This section determines the pressure that gives HC5SIO (P2_1/c) a change in volume per atom of -19.3 %, within 0.6 %, from rVV10 calculations in the unnamed plane-wave code. The available settings are limited to 1.5, 3, 4.5 and 6 GPa.

The first run, at 1.5 GPa, gives -7.8 %.

The result at the extreme setting exceeds the target, which leaves settings on a single side. Of these, 3 GPa is the next to run, and it returns -12.6 %.

The last two runs define a straight line that meets the target at about 5.1 GPa. We therefore calculate at 4.5 GPa, the nearest option, which gives -16.1 %.

From a straight line through the two most recent runs, the target lies at roughly 5.9 GPa. At 6 GPa, the closest available setting, we find -19.0 %.

This lies within the tolerance of the target, and the search ends here.